Using SevenNet-0 in SevenNet, we search for the biaxial strain in the (001) plane that gives ReWO6 (P4/mmm) a density of 7.13 g/cm³, within a tolerance of 0.03 g/cm³. Calculations can be done at -3.6, -2.4, -1.2 and 0 % and at no other settings.

A first run at 0 % comes out at 6.91 g/cm³. So far the result is too low. We know that stretching a crystal usually lowers its density. That points us to -1.2 %, and this run gives 7.06 g/cm³. Closer, but short of the target, so the next run is at -2.4 %, a bit further. Result: 7.22 g/cm³. Neither -2.4 % nor -1.2 % gives a result within the tolerance, although the target of 7.13 g/cm³ lies between them. Of the two, -1.2 % comes closest with 7.06 g/cm³. Drawing a straight line between the two results, we would reach the target at about -1.7 %.

Putting it all together, the runs appear below in the sequence they were carried out.

```
strain (%),density (g/cm³)
0,6.91
-1.2,7.06
-2.4,7.22
```